To find the strain along [001] under uniaxial stress for which the band gap of GeSn3O8 (Cmmm) is 0.938 eV (within 0.010 eV), I ran a series of PBE calculations in GPAW 26.7.0. Only -3, -2, -1 and 0 % can be used as settings.

I started at 0 %, which gives 0.706 eV.

The value from the first run, taken at an end of the range, was too low. The settings left to try all lie on the same side of it. Of these, −2 % is next, with a result of 0.859 eV.

Drawing a straight line through the two most recent results puts the target at roughly −3.0 %. The nearest setting I can use is −3 %. It gives 0.939 eV.

That is close enough to the target of 0.938 eV, and no further runs were needed.